Finding the share of Sb replaced by Nb at which Sb3O7F (Cmmm) reaches a target formation energy

For Sb3O7F (Cmmm), we look for the share of Sb replaced by Nb that gives a formation energy of -2.677 eV/atom within 0.070 eV/atom. Each run is a calculation with PBE in Quantum ESPRESSO 7.5. The setup permits calculations at 0, 33.3, 66.7 and 100 %, and no other values can be chosen.

Starting at 0 %, the value comes out as -1.220 eV/atom. An initial value above the target, obtained at the limit of the range, left settings on only one side to try. Next was 33.3 %: -1.649 eV/atom. The direction is correct, yet the step was too small. We proceed to 66.7 % and obtain -2.189 eV/atom. The last two runs suggest, by a linear estimate, a setting of about 97 %. The closest one available is 100 %, and it yields -2.709 eV/atom. Since this is within the tolerance, the search is complete.